# Tuning the band gap of B3PN2 (Imm2) by means of the biaxial strain in the (100) plane

The aim here is to find the biaxial strain in the (100) plane at which B3PN2 (Imm2) has a band gap of 1.84 eV, within 0.02 eV, using G0W0@HSE06 calculations in VASP. The crystal structures were relaxed beforehand with PBEsol. Runs are possible at 0, +1.2, +2.4 and +3.6 % and at no other setting.

Starting at 0 % gives a value of 1.95 eV. The first run used a setting at the end of the available range, and its result was too high. Only settings on one side therefore remain, and the next to try is +2.4 %, which gives 1.71 eV. The last two runs, joined by a straight line, point to about +1.1 %. Running at the nearest available setting, +1.2 %, gives 1.84 eV. As this falls within the tolerance, the search is complete after three runs.

Each run discussed in this section appears in the table below, listed in the order in which it was made.

```
strain (%)  band gap (eV)
0                    1.95
2.4                  1.71
1.2                  1.84
```